The search covers 16 crystals of space group Pm that contain sulfur. The goal is a band gap of 0.695 eV, within 0.100 eV. Each candidate is calculated in turn with r2SCAN in the unnamed code.

Known beforehand is the mean atomic mass of every candidate:

| candidate | mean atomic mass (u) |
|---|---|
| AlGaCd2As2S2 | 66.9 |
| Zr2AsP3S12 | 40.8 |
| Li2SeC2SN2 | 22.1 |
| Al2Cu2S3O | 36.7 |
| TaNbW2S8 | 74.8 |
| Ag5PS4ICl | 71.7 |
| Li4Cd2GeSnS8 | 43.8 |
| Zn2Cd2TeS3 | 72.4 |
| Zr2BiAs3S12 | 55.6 |
| CuAgGe2P2S2 | 55.3 |
| Cu4Bi3SbS8 | 78.7 |
| PdPt3TeS3 | 114.4 |
| KNaH2SeS | 29.2 |
| Sb4Te4SeS | 110.8 |
| Zr4S5O3 | 47.8 |
| Ga4SeS3 | 56.8 |

For crystals of space group Pm that contain sulfur, earlier results link mean atomic mass and band gap. A higher mean atomic mass usually comes with a smaller band gap. The next candidate is chosen on this basis.

1. The search starts with Ga4SeS3, whose band gap is 2.062 eV.
2. That is too high. The next candidate has a higher mean atomic mass. It is Cu4Bi3SbS8, at 78.7 u, and it gives 0.747 eV.

This is the crystal that was sought. The search ends.